Finding a crystal with the right maximum zone-centre phonon frequency without LO shift among crystals of space group R-3m

We have 15 crystals of space group R-3m and want the one whose maximum zone-centre phonon frequency without LO shift is 450.1 cm⁻¹, within 70.0 cm⁻¹. Each candidate gets its own MACE-MPA-0 calculation in MACE 0.3.16, one after another.

Earlier calculations provide the mean nearest-neighbour distance for all of the candidates, collected in this table:

| candidate | mean nearest-neighbour distance (Å) |
|---|---|
| GaCuS2 | 2.2101 |
| CsIrS2 | 2.6390 |
| AgAuPdSn | 2.8639 |
| Ta4CoRuMo2 | 2.7371 |
| MnCdO2 | 2.2990 |
| ZnPb3Te4 | 3.1511 |
| Ga2CO | 2.1572 |
| Y2Ga3N5 | 2.2387 |
| LiCuH2 | 1.6408 |
| Cu4Pt | 2.5673 |
| Ni3IrSi8 | 2.3620 |
| Ti2Nb3N5 | 2.1560 |
| GaAs | 2.4867 |
| Li2Mn3CdO8 | 1.9390 |
| CdCN2 | 1.5291 |

For crystals of space group R-3m, earlier results show that the mean nearest-neighbour distance and the maximum zone-centre phonon frequency without LO shift mostly move in opposite directions, with a larger mean nearest-neighbour distance going along with a lower maximum zone-centre phonon frequency without LO shift, and that guides the search. The first calculation is for AgAuPdSn, and the result is 138.6 cm⁻¹. Since that is too low, Cu4Pt, with a smaller mean nearest-neighbour distance of 2.5673 Å, is next. Result: 236.0 cm⁻¹. The linear estimate from the last two results is a mean nearest-neighbour distance of about 1.9153 Å. Of those left, Li2Mn3CdO8 is nearest, with 1.9390 Å, and it comes out at 604.7 cm⁻¹. A straight line through the last two results puts the target at a mean nearest-neighbour distance of about 2.2025 Å. Among the candidates left, GaCuS2 comes nearest with 2.2101 Å, and it gives 432.3 cm⁻¹. With that result, close to 450.1 cm⁻¹, this crystal is the one the search was looking for.